The aim is to find the biaxial strain in the (0001) plane at which the maximum zone-centre phonon frequency without LO shift of Ca3LiMgB3N6 (R-3m) comes to 1775.21 cm⁻¹, within 2.00 cm⁻¹. Calculations with r2SCAN in the unnamed plane-wave code are used for this. Runs may be made at 0, +1.2, +2.4 and +3.6 %. No other settings are possible.

The search begins at 0 %, with a result of 1791.01 cm⁻¹. Since the first run was made at an extreme setting and returned a value that was too high, the search can continue in one direction only. The next run used +2.4 % and gave 1762.12 cm⁻¹. A straight line through the last two runs reaches the target at about +1.3 %. The nearest setting available is +1.2 %, which gives 1776.24 cm⁻¹. This is within the tolerance, and the search ends here.

A summary of the runs, in the sequence in which they were made, is given below.

| strain (%) | max. phonon at Γ, no LO shift (cm⁻¹) |
|---|---|
| 0 | 1791.01 |
| 2.4 | 1762.12 |
| 1.2 | 1776.24 |